In this example we had 9 crystals of space group Fd-3m and wanted to find one with an elastic constant C11 of 72 GPa, within 5 GPa. We calculated the elastic constant C11 with PET-MAD-S 1.6 in UPET, one candidate at a time. We began by looking up the mean nearest-neighbour distance of each candidate, which earlier calculations had already provided. These values are collected here.

```
candidate  mean nearest-neighbour distance (Å)
SnSe2                                     2.72
SiO2                                      1.60
SnO2                                      1.91
V2Pb2O7                                   1.99
LiGa                                      2.68
CsW2N6                                    2.16
SnS2                                      2.58
Al3S4                                     2.34
Zn3O4                                     1.97
```

Our choice was guided by earlier results for crystals of space group Fd-3m. In those, a larger mean nearest-neighbour distance had mostly come with a lower elastic constant C11. Our first calculation was for V2Pb2O7, which gave 241 GPa. Too high. We moved to a crystal with a larger mean nearest-neighbour distance and chose SnSe2, at 2.72 Å. Its result was 59 GPa. A straight line through the last two results put the target at a mean nearest-neighbour distance of about 2.67 Å. Of the candidates left, LiGa came nearest (2.68 Å), and it gave 75 GPa. This was the crystal we had been looking for, so the search stopped here.